Using MACE-MPA-0 in MACE 0.3.16, we calculate the transverse speed of sound of one candidate after another from 14 crystals that contain lutetium until one comes within 0.090 km/s of 3.331 km/s.

The candidates, with their known mean atomic mass, are listed in the following table.

```
candidate,structure,mean atomic mass (u)
LuGa2InO6,Cm,53
LuAlGa2O6,R3,44
LuAl2N3,Immm,45
LuYAl2O6,Imm2,41
LuHg,CsCl type,188
Ce2LuYO6,Pm,64
LuYS3,R32,72
LuAuSn,half-Heusler,164
LuPdGe,P6_3mc,118
LaLuSc2Al4O12,C2/m,35
LuHf2NbO8,Cmm2,63
LuYSc2O6,R3,45
Lu2Si2O7,Fd-3m,47
Lu2CdS4,spinel,84
```

Earlier results for crystals that contain lutetium show that those with a higher mean atomic mass mostly have a lower transverse speed of sound. This guides the choice of the next candidate. We start with LuYSc2O6. Its transverse speed of sound is 3.648 km/s. As the result lies above the target, the next choice is LuHf2NbO8, with a higher mean atomic mass of 63 u. It gives 3.326 km/s. The result fits the target, so this is the crystal in question. In all, two runs were made.